For SiGeSn2O8 (Pm), the aim was to find the biaxial strain in the (001) plane at which the in-plane stress reaches −5.090 GPa, to within 0.900 GPa. The calculations were made with SevenNet-l3i5 in SevenNet. As it stands, we can compute results at -3, -1.5, +1.5 and +3 % and at no other settings.

The starting point was +1.5 %, where the result was 4.486 GPa.

With the result too high, I relied on the fact that more stretching needs more tensile stress. That points towards −1.5 %, which gave −4.529 GPa.

At −1.5 % the value of −4.529 GPa meets the target of −5.090 GPa, and the search was complete after two runs.